## Which of the crystals that contain nitrogen has the effective hole mass I want?

Among 12 crystals that contain nitrogen I want to find one with an effective hole mass of 0.860 mₑ, within 0.030 mₑ. The effective hole mass is computed with LAK in VASP for one candidate after another.

For each candidate the band gap is already available from earlier calculations. I list them here.

```
candidate        band gap (eV)
AlGaIn4N6 (P3)            1.00
YScAlN3 (P3m1)            0.95
Si3N4 (P6_3/m)            5.38
AlIn3B2N6 (Cm)            1.12
AlGaIn2N4 (Cm)            1.42
Sc4InN5 (I4/m)            1.51
Sc2GaN3 (P-3m1)           1.43
YSc2In2N5 (R3m)           1.79
KTeCN (Pbcm)              3.19
Sc6AsN5 (P31m)            2.33
Ga3B2N5 (I-4m2)           3.57
ScInN2 (P-4m2)            1.79
```

Within crystals that contain nitrogen, earlier results point to a trend: the band gap and the effective hole mass mostly increase together. I choose the next candidate with this in mind. My first choice is AlGaIn4N6, with a result of 0.350 mₑ. The result is too low. The next candidate should have a larger band gap, so I take Sc6AsN5, with 2.33 eV, and obtain 0.872 mₑ. This is close enough to the target of 0.860 mₑ, so I stop here with this crystal after two runs.